Searching crystals with the zinc-blende structure for a target maximum zone-centre phonon frequency without LO shift

The maximum zone-centre phonon frequency without LO shift should be 221.53 cm⁻¹, within 20.00 cm⁻¹. Candidates: 13 crystals with the zinc-blende structure, calculated in turn with PBE in VASP 6.6.1.

Known bulk moduli of the candidates, from earlier calculations:

```
candidate  bulk modulus (GPa)
BN                        374
RbF                        18
ZnO                       129
WC                        263
CdS                        54
GeSn                       46
AlN                       194
GaN                       171
InN                       121
GeC                       171
BeS                        93
BP                        162
InP                        59
```

The choice of candidates follows a trend seen earlier for crystals with the zinc-blende structure. Those with a higher bulk modulus mostly have a higher maximum zone-centre phonon frequency without LO shift.

The search starts at GaN, which gives a maximum zone-centre phonon frequency without LO shift of 513.01 cm⁻¹. Above target. Next is InP, with a lower bulk modulus of 59 GPa: 283.20 cm⁻¹. From the last two results on a straight line, the target lies at about 29 GPa in bulk modulus. The run on RbF (18 GPa) gives 170.57 cm⁻¹. A straight line through the last two results puts the target at a bulk modulus of about 37 GPa. Nearest remaining: GeSn (46 GPa), which gives 216.71 cm⁻¹. The result is close enough to 221.53 cm⁻¹, and the search ends with this crystal.